Search among 8 crystals that contain barium for a longitudinal speed of sound of 6.6 km/s within 0.1 km/s, calculating one candidate at a time with RPBE in SIESTA. Each candidate already has a calculated mean nearest-neighbour distance, listed below.

```
candidate           mean nearest-neighbour distance (Å)
Ba2NbAlO6 (Fm-3m)                                 2.185
Ba2AgAuBi2 (P-3m1)                                3.207
BaAuBi (P6_3/mmc)                                 3.203
BaAgBi (P6_3/mmc)                                 3.227
Ba2Hf2S3O3 (Fmmm)                                 2.457
BaSrHfTiO6 (F-43m)                                2.195
Ba2TaAlO6 (Fm-3m)                                 2.185
Ba2AgAuBi2 (P-6m2)                                3.211
```

Among crystals that contain barium, a larger mean nearest-neighbour distance has mostly gone with a lower longitudinal speed of sound in earlier results. The choice follows this.

The first candidate, BaAgBi, gives 2.9 km/s. The result is too low, so Ba2NbAlO6 follows, its mean nearest-neighbour distance smaller at 2.185 Å. Result 6.6 km/s. This crystal lies within tolerance of the target, and the search is complete.